A search among crystals of space group I4/mmm that contain carbon for a given basal-plane product of resistivity and mean free path

Which of 9 crystals of space group I4/mmm that contain carbon reaches a basal-plane product of resistivity and mean free path of 14.1 ×10⁻¹⁶ Ω m² within 0.3 ×10⁻¹⁶ Ω m²? We answer this by calculating each candidate in turn with PBEsol in VASP.

Earlier calculations give the volume per atom of each candidate, as the table lists.

| candidate | volume per atom (Å³) |
|---|---|
| LaC2 | 16.5 |
| Ti2NbCN2 | 9.9 |
| YC2 | 13.5 |
| HfNb2CN2 | 11.0 |
| Ag2BC2 | 12.2 |
| Li2YB2C | 12.5 |
| LuAu2B2C | 13.3 |
| ZrTa2C3 | 11.5 |
| YPd2B2C | 12.4 |

Earlier results for crystals of space group I4/mmm that contain carbon show that those with a larger volume per atom mostly have a larger basal-plane product of resistivity and mean free path. This guides the choice of candidates.

The first candidate is HfNb2CN2, and its basal-plane product of resistivity and mean free path comes out as 6.0 ×10⁻¹⁶ Ω m². Since the value lies below the target, we choose a larger volume per atom and calculate YC2 (13.5 Å³), which gives 11.8 ×10⁻¹⁶ Ω m². Too low. The next candidate, LaC2, has a larger volume per atom (16.5 Å³) and yields 14.0 ×10⁻¹⁶ Ω m². This crystal is the one the search looks for, so it ends here.